The aim was a density of 4.61 g/cm³ for NaAlTe2 (I4/mcm), to within 0.01 g/cm³, by adjusting the biaxial strain in the (001) plane. The calculations used PBEsol in VASP 6.6.1. Please keep in mind that only -1.5, -1, -0.5 and 0 % can be computed. Intermediate settings are not accessible.

At 0 %, the calculation gives 4.54 g/cm³. Because stretching a crystal usually lowers its density, and the current value is too low, the appropriate next step is -1 %. The run there gives 4.61 g/cm³. That is close enough to the target of 4.61 g/cm³, and the search concludes after two runs.